Screening of crystals of space group Cmmm for a given Debye temperature

Objective: a Debye temperature of 398.6 K ± 20.0 K among 16 crystals of space group Cmmm. Method: SevenNet-l3i5 in SevenNet 0.13.0, one candidate per run. The mean atomic mass is already known for all candidates and is listed as follows.

\begin{tabular}{lr}
\hline
candidate & mean atomic mass (u) \\
\hline
BaSrHf2O6 & 68 \\
Ba3Zr2SnO9 & 57 \\
Pb4TeSe3 & 149 \\
Zr2HfSiO8 & 43 \\
Na6BrCl5 & 33 \\
Mn2GaB2 & 40 \\
TiSiO4 & 23 \\
TaIrO4 & 73 \\
Ge4TeSe3 & 82 \\
AlCu2Ir & 87 \\
ZrHfN & 95 \\
Sn4TeSe3 & 105 \\
TaW & 182 \\
LuMgScGe2 & 78 \\
ZrTi2N & 50 \\
TiTeO4 & 40 \\
\hline
\end{tabular}

Among crystals of space group Cmmm, a higher mean atomic mass has mostly gone with a lower Debye temperature in earlier results, and the search uses this to choose the next candidate.

The search begins with AlCu2Ir, for which the result is 331.5 K. This is too low, so a crystal with a lower mean atomic mass is next: TaIrO4, with 73 u. It gives 407.8 K. The value agrees with 398.6 K within tolerance, which identifies this crystal as the one being searched for.